ScTiBi2O6 (R3): adjusting the biaxial strain in the (0001) plane to reach a given volume per atom

In this exercise we ask at which biaxial strain in the (0001) plane the volume per atom of ScTiBi2O6 (R3) reaches 12.761 Å³, within 0.020 Å³. We answer the question with PET-MAD-S 1.6 calculations in UPET. The set of possible settings is fixed: runs can be made at -4.5, -3, -1.5 and 0 %, but not at any other value.

As a starting point we take -4.5 %, and the result is 12.437 Å³.

Since the value is too low and stretching a crystal usually gives it more volume, there is no need to test settings on the other side. The next run, at -1.5 %, produces 12.761 Å³.

This lies within the tolerance of the target, so the search ends here.